For Sc2P3H3O9 (P6_3/m), the aim is to find the biaxial strain in the (0001) plane at which the volume per atom comes to 15.4 Å³ within 0.1 Å³. Calculations with SevenNet-0, carried out in SevenNet 0.13.0, settle the matter. At our disposal are runs at the settings 0, +1.2, +2.4 and +3.6 % and at no others, and it is within this set that the answer has to be found.

A first calculation at 0 % yields 14.5 Å³. It is known that stretching a crystal usually gives it more volume. With the current value too low, this fixes the side on which the search must continue, and the run with +2.4 % returned 15.1 Å³. A linear estimate from the last two results places the target at about +3.6 %, so the next run is made at +3.6 %, the closest setting available, and gives 15.5 Å³. The result falls within the tolerance of the target, and the search is complete after three runs.

The table below summarises the full sequence of runs just described, from the first to the last.

| strain (%) | volume per atom (Å³) |
|---|---|
| 0 | 14.5 |
| 2.4 | 15.1 |
| 3.6 | 15.5 |